At what biaxial strain in the (0001) plane does GeSn2Se3 (P-3m1) have a mean nearest-neighbour distance of 2.931 Å, within 0.001 Å? PBE runs in GPAW 26.7.0 are used to find out. Runs are possible only at -2.25, -1.5, -0.75 and 0 %.

A first calculation at 0 % returns 2.939 Å. So far the result is too high, and stretching a crystal usually moves its atoms apart. That points to -1.5 %, which gives 2.923 Å. By a linear estimate, the target lies near -0.75 %. The next run uses the nearest setting, -0.75 %, and returns 2.931 Å. That is within the tolerance of the target, so the search ends.

For reference, the runs in the order they were carried out:

| strain (%) | mean nearest-neighbour distance (Å) |
|---|---|
| 0 | 2.939 |
| -1.5 | 2.923 |
| -0.75 | 2.931 |